## Uniaxial stress of Si2GeC (P-4m2) as a function of strain along [110] under uniaxial stress

The aim of this series of runs is to find the strain along [110] under uniaxial stress at which the uniaxial stress of Si2GeC (P-4m2) reaches 1.9 GPa, within 0.2 GPa. Each run is a PET-OMat-S calculation in UPET 0.3.1. Runs can be carried out at -1.6, -0.8, +0.8 and +1.6 % and at no other settings.

The first run, at -1.6 %, gives -1.6 GPa. The result up to here was too low. Given that more stretching needs more tensile stress, the appropriate next setting was +0.8 %, and it gave 0.9 GPa. Drawing a straight line through the two most recent results puts the target at about +1.76 %. The closest setting that can be used is +1.6 %, which gives 2.0 GPa. This is within the tolerance of the target, so the search ended here after three runs.